# Finding a crystal with a set maximum zone-centre phonon frequency without LO shift among crystals of four elements

Of 11 crystals of four elements, we looked for one with a maximum zone-centre phonon frequency without LO shift of 281 cm⁻¹ to within 20 cm⁻¹, calculating the maximum zone-centre phonon frequency without LO shift with PBE in VASP 6.6.1 for one candidate at a time. Values of bulk modulus for all candidates were already available from earlier calculations:

| candidate | bulk modulus (GPa) |
|---|---|
| ZnCdHgS3 (Cm) | 57.0 |
| MgPb2SeS2 (Immm) | 54.4 |
| Al4SbAsP2 (Pmm2) | 68.4 |
| NaSrIn3P4 (P-43m) | 44.0 |
| Ba2ZrPbO6 (Fm-3m) | 126.4 |
| HfTiPb2O6 (P4mm) | 100.4 |
| ScAl2InN4 (P-42m) | 158.2 |
| MgGa4CdO8 (F-43m) | 157.7 |
| Li2TaAsO6 (P4/m) | 163.1 |
| CdHgTeSe (R3m) | 38.0 |
| Mg3Zn2CdSe6 (P3m1) | 48.0 |

For crystals of four elements, a higher bulk modulus had mostly come with a higher maximum zone-centre phonon frequency without LO shift in earlier results, so the search followed that trend.

We started with Ba2ZrPbO6, which gave 707 cm⁻¹.

The value exceeded the target, so we moved to a lower bulk modulus and took CdHgTeSe (38.0 GPa), which gave 149 cm⁻¹.

A straight line through the last two results put the target at a bulk modulus of about 58.9 GPa. Of those left, ZnCdHgS3 came nearest, at 57.0 GPa, and gave 295 cm⁻¹.

It met the target of 281 cm⁻¹, so no further crystals were examined.